# Finding the biaxial strain in the (001) plane that gives BiO2 (C2/c) a wanted minimum direct gap

The task in this entry is to find the biaxial strain in the (001) plane at which the minimum direct gap of BiO2 (C2/c) comes to 2.12 eV, with a tolerance of 0.02 eV. I use HSE06 in VASP. Before these calculations I relaxed the crystal structures with a different method, r2SCAN. I can only run calculations at the following settings: 0, +1, +2 and +3 %.

The first run, at 0 %, gives 2.35 eV. The first run used a setting at one end of the available range, and its result was too high. Only the settings on one side of it are left, so I run +1 % next. It gives 2.24 eV. On a straight line through the last two runs the target lies at about +2.1 %, so I go to +2 %, the nearest setting on offer. It gives 2.13 eV. This is within the tolerance, so I stop here.